Using G0W0@r2SCAN in VASP, we calculated the band gap of one candidate at a time, looking among 16 crystals of 5 elements for a value of 4.0 eV within 0.2 eV. The calculations started from structures that had been relaxed with HSE06.

Before any runs were made, the mean atomic mass of every candidate was available, and the table listed it.

```
candidate               mean atomic mass (u)
Na2InH4O4F (P4/nmm)                    20.65
Ba4ZrHfTi2O12 (I4/mmm)                 55.34
Mg4GaInAg2S8 (Amm2)                    47.12
ZrSiGeSnO8 (I-4m2)                     36.55
CdCu2SnSe2S2 (Fmm2)                    72.53
CdCu2SnSe2S2 (Pc)                      72.53
Na2BH4ClO4 (P4/nmm)                    13.36
CdCu2SnSe2S2 (Amm2)                    72.53
BaSrScSbO6 (R3)                        48.77
Zr2HfTiS6O2 (C2)                       52.76
Ba2CaTi4PbO12 (Fmm2)                   45.27
BaSrScBiO6 (R3)                        57.49
Zr2HfTiS4O4 (C2)                       50.09
GaInCdSiAs4 (I-4)                      78.09
Na2InH4IO4 (P4/nmm)                    29.64
Al3Ga3Sb2As3P (Cm)                     65.78
```

Among crystals of 5 elements, earlier results showed that the band gap was mostly smaller where the mean atomic mass was higher. The search followed this trend.

A first run was made for CdCu2SnSe2S2 (Fmm2), giving 0.4 eV.

The value lay below the target, so the search moved to a lower mean atomic mass. For Ba2CaTi4PbO12, with 45.27 u, the calculation gave 4.0 eV.

The value was close enough to 4.0 eV, and the search stopped with this crystal.